A prescribed volume per atom for B2AsN (C2/m) and the biaxial strain in the (010) plane required to reach it

It is asked at which biaxial strain in the (010) plane the volume per atom of B2AsN (C2/m) reaches 11.01 Å³, within 0.05 Å³. The question is answered by calculations with PBEsol in VASP. The settings open to calculation are restricted to -3, -1.5, 0, +1.5 and +3 %.

The first run, at 0 %, gives 10.78 Å³.

Because the current result is too low and stretching a crystal usually gives it more volume, the search proceeds to +3 %. The value found there is 11.30 Å³.

A straight line through the last two runs reaches the target at about +1.3 %. The nearest available setting is +1.5 %, which gives 11.04 Å³.

The tolerance is thereby met, and no further runs are needed.